Search over biaxial strain in the (0001) plane for a wanted volume per atom of Ga2In3P5 (R3m)

Sought: the biaxial strain in the (0001) plane at which Ga2In3P5 (R3m) has a volume per atom of 23.3 Å³, within 0.1 Å³. Calculations with GFN1-xTB in tblite. Only the settings -4.5, -3, -1.5 and 0 % are available for runs.

At 0 % the value is 24.6 Å³.

The result is too high, and stretching a crystal usually gives it more volume. The search therefore continues with -1.5 %, giving 24.1 Å³.

A straight line through the last two results points to about -3.9 %. The nearest setting, -4.5 %, gives 23.1 Å³.

The target lies between the results at -4.5 % and -1.5 %, so next -3 %: 23.6 Å³.

The target 23.3 Å³ lies between the results for -4.5 % and -3 %, yet both miss the tolerance. The nearest is -4.5 %, at 23.1 Å³. Interpolating linearly gives roughly -3.9 %.